Matching a wanted elastic constant C11 within a set of crystals that contain phosphorus

Among 13 crystals that contain phosphorus, a crystal with an elastic constant C11 of 465.9 GPa, within 9.0 GPa, is sought. The candidates are calculated individually with PBEsol in the unnamed code.

Values of the mean nearest-neighbour distance, known from earlier calculations, are listed for all candidates below.

| candidate | mean nearest-neighbour distance (Å) |
|---|---|
| Th2PIO2 (P4mm) | 2.6015 |
| GaIn2Sb2P (I-4m2) | 2.6192 |
| B3AsPN (P3m1) | 1.7990 |
| TaVMoP3 (P-6) | 2.4152 |
| WP2 (P-6m2) | 2.2541 |
| B2PN (P3m1) | 1.6885 |
| In4SbAs2P (P3m1) | 2.6288 |
| MgSn2P2 (R-3m) | 2.6752 |
| GaB2SbP2 (P3m1) | 2.1110 |
| In4SbAsP2 (I-42m) | 2.6098 |
| Al5GaAs3P3 (P3m1) | 2.3935 |
| Al2InSbP2 (P3m1) | 2.4301 |
| Zn2GaPN4 (I-4) | 1.7868 |

Among crystals that contain phosphorus, a larger mean nearest-neighbour distance has in earlier results mostly gone together with a lower elastic constant C11. The search makes use of this tendency. The first result, for In4SbAs2P, is 86.3 GPa. Since the value falls short of the target, the next candidate has a smaller mean nearest-neighbour distance. This is B2PN (1.6885 Å), which yields 461.2 GPa. With this result inside the tolerance, the crystal is identified and the search stops.